Question: which of 10 crystals of space group R-3 has a band gap of 1.70 eV, within 0.30 eV? The band gap is calculated one candidate at a time with r2SCAN in VASP. Known mean nearest-neighbour distances of the candidates, from earlier calculations:

```
candidate,mean nearest-neighbour distance (Å)
La2CdNiO6,2.022
PdPt3Se8,2.550
NaY2FeO6,1.962
CsAsF6,1.916
KAsF6,1.882
RbAsF6,1.896
CoNiO3,1.882
NiPt3As8,2.432
LiPF6,1.666
AlInO3,1.935
```

Earlier results for crystals of space group R-3 show that those with a larger mean nearest-neighbour distance mostly have a smaller band gap. This guides the choice of the next candidate.

Run 1, CsAsF6: 6.58 eV.

Above target. Next is PdPt3Se8, with a larger mean nearest-neighbour distance of 2.550 Å: 0.00 eV.

From the last two results on a straight line, the target lies at about 2.386 Å in mean nearest-neighbour distance. The run on NiPt3As8 (2.432 Å) gives 0.00 eV.

Too low, so a crystal with a smaller mean nearest-neighbour distance is next: La2CdNiO6 (mean nearest-neighbour distance 2.022 Å). It gives 1.50 eV.

That is within the tolerance around the target of 1.70 eV, so this crystal is the answer. The search took four runs.